Finding the biaxial strain in the (001) plane that sets the minimum direct gap of AlSb (zinc blende)

The question is at which biaxial strain in the (001) plane the minimum direct gap of AlSb (zinc blende) reaches 1.57 eV, within 0.01 eV. Calculations with PBEsol+D3(BJ)-ATM in the unnamed code answer it. Runs are available only at -0.8, 0, +0.8 and +1.6 %.

Run one is at 0 % and gives 1.69 eV. The value exceeds the target. With only one run the direction is unclear. At -0.8 %, the second run gives 1.72 eV. The last step went the wrong way. The next run is at +1.6 %, on the other side. It gives 1.46 eV. A straight line through the last two runs reaches the target at about +0.58 %. The nearest available setting is +0.8 %. It gives 1.58 eV. This value lies close enough to the target of 1.57 eV. The search is complete.